**The change in volume per atom of ScGaIn2O6 (P-6m2) as a function of pressure, with a search for a target value**

The question is which pressure brings the change in volume per atom of ScGaIn2O6 (P-6m2) to -4.412 % within 0.200 %. I calculate this with PBE in VASP. I could only run the calculations at 2, 4, 6 and 8 GPa.

The first run, at 2 GPa, gives -1.226 %. At the extreme setting used first, the computed value is too high. The remaining settings lie on a single side, and 6 GPa is taken next. It gives -3.456 %. A linear estimate gives about 7.7 GPa. The nearest setting to that is 8 GPa, where the result is -4.475 %. With this, the search is done. The result is within the tolerance, and it took three runs.